Which of 8 crystals of space group P1 has an effective hole mass of 1.923 mₑ, within 0.070 mₑ? Runs with r2SCAN in VASP test one candidate at a time. The crystal structures were relaxed beforehand with PBE, a different method. Earlier calculations give the band gap of each candidate. The table lists them.

| candidate | band gap (eV) |
|---|---|
| Zn4TeSeS2 | 1.28 |
| HfSi4PbN8 | 1.17 |
| Al10GaBN12 | 4.23 |
| LuGaAg2O4 | 1.52 |
| ScInSiGeO7 | 3.75 |
| LaYTa2O8 | 3.37 |
| Zn4SiGeSn2N8 | 1.50 |
| Li3TaTe4O12 | 3.41 |

The choice uses a trend seen before in crystals of space group P1. Crystals of this kind with a larger band gap mostly have a larger effective hole mass.

1. First candidate: Li3TaTe4O12. Its effective hole mass comes out at 2.551 mₑ.
2. The result is too high. Next is a crystal with a smaller band gap: LaYTa2O8, with 3.37 eV. It gives 2.071 mₑ.
3. This is too high. The next choice is LuGaAg2O4, whose band gap is smaller, at 1.52 eV. It gives 1.918 mₑ.

It matches 1.923 mₑ within the tolerance. The search ends with this crystal.